The biaxial strain in the (100) plane at which the density of LiZrNbAg (Pmm2) comes to 6.883 g/cm³, within 0.010 g/cm³, is sought. Calculations were performed with PBE in VASP. No settings other than -1, 0, +1 and +2 % were considered in the calculations.

First, a run at 0 % is performed, giving 6.788 g/cm³. The next run used -1 %, which gave 6.881 g/cm³. This setting was chosen on the side indicated by physics, since stretching a crystal usually lowers its density and the preceding value was too low. The target 6.883 g/cm³ is thereby reached within the tolerance, and no further runs were made.